This part searches for a value of the biaxial strain in the (001) plane that brings the band gap of GaInP2 (P-4m2) to 1.28 eV. Results within 0.01 eV count as a match. The method is G0W0@PBE, and the program is VASP. Before these calculations, all structures were relaxed with PBE. The calculations can only be done at -2, -1, 0, +1 and +2 %.

The first run, at 0 %, gives 1.34 eV.

The first result is too high. It is not yet clear which way to go. To find out, a run at +1 % follows. It gives 1.28 eV. This is within the tolerance. The search is complete.